### A wanted mean nearest-neighbour distance among crystals of space group P2

Task: among 12 crystals of space group P2, find one with a mean nearest-neighbour distance of 1.653 Å, within 0.030 Å. I compute one candidate at a time, using SevenNet-l3i5+D3(BJ) in SevenNet 0.13.0. Known mean atomic mass for all candidates:

| candidate | mean atomic mass (u) |
|---|---|
| HfTiBr8 | 86.6 |
| ZrSn3O8 | 47.9 |
| SnSiO4 | 35.1 |
| ScVCl8 | 37.9 |
| ZrHfBr4Cl4 | 73.1 |
| ScTa2AlO8 | 46.8 |
| SiGeO4 | 27.5 |
| HfSiO4 | 45.1 |
| ZrHfCl4F4 | 48.8 |
| VSbBr8 | 81.2 |
| LaScTa2O8 | 56.1 |
| YTaBr4Cl4 | 73.1 |

For crystals of space group P2, I know from earlier results that the mean nearest-neighbour distance is mostly larger when the mean atomic mass is higher. I pick candidates accordingly.

ScTa2AlO8 comes first. It gives 1.934 Å. That is above the target. Next is SiGeO4, with a lower mean atomic mass of 27.5 u. Result: 1.665 Å. This is the crystal I was looking for.